Tuning the minimum direct gap of KBr (CsCl type) by pressure

This search concerned the pressure needed for KBr (CsCl type) to reach a minimum direct gap of 6.278 eV, within 0.010 eV. The minimum direct gap was calculated with HSE06@PBE, using GPAW. Before these calculations, the structures had been relaxed using PBEsol. Runs could be performed only at 0, 2, 4 and 8 GPa.

At 0 GPa, the first run gave 5.544 eV. Since the first run was at the limit of the range and gave too low a value, every remaining candidate lay on one side of it. The following run used 2 GPa and returned 5.933 eV. Drawing a straight line through the last two results placed the target near 3.8 GPa. The closest setting available was 4 GPa, and it gave 6.248 eV. Continuing in the same direction as the last step, a run at 8 GPa gave 6.283 eV. That value was close enough to 6.278 eV, and no further runs were made. In total the search took four runs.